Here I looked for the thickness of a film with (100) faces that gives Y2Sc2InN5 (C2/m) a band gap of 0.231 eV, allowing a deviation of 0.010 eV. All runs used HSE06 in the unnamed code. The structures were not relaxed with the same method. That step had been done with PBE beforehand. One thing to be aware of is that the setting cannot be varied freely. Runs are possible at 4.8, 9.6, 14.4 and 19.2 Å and at no other values.

I started at 9.6 Å, which gives 0.181 eV. The value is too low, but a single run cannot show which way the setting should change. A second run at 19.2 Å gives 0.253 eV. Between 9.6 Å and 19.2 Å lies the target, and 14.4 Å lies between them as well. At 14.4 Å the value is 0.229 eV. That is within the tolerance, so the search stops here.